Which share of Te replaced by Se gives BiSbTe3 (single layer) the wanted lattice parameter a

For BiSbTe3 (single layer), the share of Te replaced by Se is varied until the lattice parameter a reaches 4.3373 Å, within 0.0100 Å. Each value comes from CHGNet 0.3.0 in the chgnet package. Only the settings 0, 33.3, 50, 83.3 and 100 % are available for runs.

The first run, at 83.3 %, gives 4.2943 Å.

The value is too low. With a single point the direction is unclear, so we try 100 %, which gives 4.1939 Å.

This step increased the distance to the target, so we try 50 % instead and get 4.3310 Å.

This matches the target of 4.3373 Å within tolerance. The search stops after three runs.